The question is which strain along [010] under uniaxial stress brings the band gap of TiO2 (C2/m) to 2.78 eV, within 0.01 eV. Calculations with PBEsol in SIESTA answer it. The geometries are r2SCAN-relaxed. The set of possible settings is limited to -3, -2, -1 and 0 %.

Run one is at 0 %. It gives 2.74 eV. The first setting lay at the edge of the range. The resulting value was too low. The search could only continue in one direction. It continued with −2 %. The value there is 2.83 eV. A straight line through the last two results points to roughly −0.9 %. The next run uses −1 %, the nearest setting. It yields 2.78 eV. The result lies within the tolerance. No further runs are needed.

All runs appear below in the order in which they were made.

| strain (%) | band gap (eV) |
|---|---|
| 0 | 2.74 |
| −2 | 2.83 |
| −1 | 2.78 |